## Searching among point defects in crystals that contain barium for a given substitution energy

The search concerns 11 point defects in crystals that contain barium. The aim is to find one with a substitution energy of 3.172 eV ± 0.200 eV, calculating the candidates one at a time with MACE-MPA-0 in MACE 0.3.16. The change in volume per atom of each candidate is known from earlier calculations and is listed below.

```
candidate,crystal structure,defect,change in volume (%)
BaAl2O4,P6_322,"S-doped, cell of 42 atoms",4.225
Ba2ZnSb2,Ibam,"Au-doped, cell of 30 atoms",0.364
BaSr2Ti3O9,P-3m1,"Cl-doped, cell of 30 atoms",4.134
Ba2TaBiO6,R-3,"Sb-doped, cell of 40 atoms",0.331
BaCu2Se2,I4/mmm,"Br-doped, cell of 25 atoms",2.228
BaTi2As2O,P4/mmm,"P-doped, cell of 24 atoms",3.633
Ba6BiSbN2,P-6m2,"O-doped, cell of 30 atoms",-2.432
Ba2LaCu3O7,Pmmm,"N-doped, cell of 26 atoms",0.256
BaPtP,P2_13,"Sr-doped, cell of 24 atoms",-0.756
BaNi2P4,I4/mmm,"La-doped, cell of 28 atoms",-1.982
Ba5Sn3,I4/mcm,"Ga-doped, cell of 32 atoms",0.366
```

Earlier results for point defects in crystals that contain barium show that those with a larger change in volume per atom mostly have a higher substitution energy. This guides the choice. Starting with La-doped BaNi2P4, the result is -0.253 eV. The result falls short of the target. The next candidate should have a larger change in volume per atom, and Br-doped BaCu2Se2, at 2.228 %, is chosen. It yields -0.115 eV. The value lies below the target. Next comes Cl-doped BaSr2Ti3O9, which has a larger change in volume per atom, namely 4.134 %, and gives 2.725 eV. The last two results, taken on a straight line, point to a change in volume per atom near 4.434 %. The next candidate is therefore S-doped BaAl2O4, at 4.225 %, which gives 3.623 eV. The search ends without a match. From the results so far and the rule guiding the search, the wanted crystal should have a change in volume per atom between 4.134 % and 4.225 %. None of the untried candidates falls in that interval. The closest result was that of Cl-doped BaSr2Ti3O9, at 2.725 eV.